Which of these 9 films that contain silicon has an ionisation energy of 4.6 eV, within 0.1 eV? We find out by calculating one candidate after another with PBE in VASP.

The table lists the band gap of every candidate, taken from earlier calculations.

| candidate | crystal structure | film | band gap (eV) |
|---|---|---|---|
| BaSiN2(001) | Cmce | 7.7 Å | 1.6 |
| SiSnC2(110) | I-42d | 6.7 Å | 0.5 |
| MgSiO3(100) | C2/m | 20.8 Å | 3.2 |
| Si3PbC4(11-20) | P3m1 | 8.1 Å | 0.3 |
| Si7Se2S12(110) | – | 14 Å, Se at the surface | 2.1 |
| Sc2Si2O7(110) | C2/m | 15.4 Å | 3.9 |
| Si2GeSn(11-20) | R3m | 6.2 Å, H-capped | 1.4 |
| Si3GeSn2(010) | Cm | 4.1 Å, H-capped | 1.8 |
| Y2Si2O7(110) | C2/m | 5.4 Å | 3.7 |

Earlier results for films that contain silicon show that those with a larger band gap mostly have a higher ionisation energy. That guides the choice here.

1. First candidate: BaSiN2(001). Its ionisation energy comes out at 3.0 eV.
2. The value falls short. A larger band gap should help, so MgSiO3(100), at 3.2 eV. It gives 6.5 eV.
3. Join the last two results with a straight line and the target falls at a band gap near 2.3 eV. We take Si7Se2S12(110), with 2.1 eV, and get 6.3 eV.
4. The result is above the target, so we move to a smaller band gap. Si3GeSn2(010) has 1.8 eV and gives 5.0 eV.

So this is where the search stops. Going by the results so far and the rule we used to pick candidates, the crystal we want should have a band gap between 1.6 eV and 1.8 eV. None of the untried candidates falls in that range. The closest we got was Si3GeSn2(010)'s, at 5.0 eV.